# Zr3HfS8 (I-42m): finding the pressure that gives the wanted volume per atom

At which pressure does the volume per atom of Zr3HfS8 (I-42m) reach 20.88 Å³, within 0.02 Å³? I answered this with GFN1-xTB calculations in tblite. I have 0, 0.5, 1 and 1.5 GPa to choose from when setting up runs, and nothing in between.

I began with 0 GPa and got 21.04 Å³.

The result so far is too high. Since pressure lowers the volume per atom, I moved to 0.5 GPa, which gives 20.87 Å³.

This run meets the target. The answer is 0.5 GPa, giving 20.87 Å³.